The aim is a density of 5.113 g/cm³ for GaAs (zinc blende), within 0.008 g/cm³. The biaxial strain in the (110) plane required is searched for with CHGNet 0.3.0 in the chgnet package. Calculations are available for -1, 0, +1 and +2 % only.

A first run at 0 % gives 5.071 g/cm³. It is known that stretching a crystal usually lowers its density. As the current value is too low, -1 % is run next and gives 5.113 g/cm³. The target is thus met within the tolerance after two runs.